For Co3Ni3Sn4TeS3 (Cm), the question is which strain along [010] under uniaxial stress gives a density of 7.831 g/cm³, within 0.004 g/cm³. Calculations with PBEsol, run in the unnamed code, are used to answer it. Keep in mind that runs exist only for -2.4, -1.6, -0.8 and 0 %, so the answer must be one of these settings.

At 0 %, the starting point, the result is 7.799 g/cm³. The value so far is too low. Since stretching a crystal usually lowers its density, the next setting to try is −1.6 %, which gives 7.853 g/cm³. From the last two runs, a linear estimate places the target at roughly −0.95 %. The next run is at −0.8 %, the closest available setting, and yields 7.829 g/cm³. This is within the tolerance, so the search ends here.